We look for the biaxial strain in the (110) plane that brings the density of Ga5Sb4As (I-4m2) to 5.229 g/cm³, allowing a deviation of 0.010 g/cm³. The runs are PBE calculations carried out in VASP. Calculations are available only at -1, 0, +1 and +2 %, so the answer has to be chosen from among these settings.

Starting at 0 %, the result is 5.265 g/cm³. The result up to now is too high. It is known that stretching a crystal usually lowers its density, so the setting should be changed in that sense, and we therefore try +2 %, obtaining 5.149 g/cm³. A straight line through the last two runs reaches the target at about +0.6 %. The nearest available setting is +1 %, which gives 5.206 g/cm³. The search therefore stops without success. The results for 0 % and +1 %, two neighbouring settings, enclose 5.229 g/cm³, but neither is within the tolerance. We report +1 % as the closest, with 5.206 g/cm³, and note that a straight line between the two results reaches the target at about +0.6 %.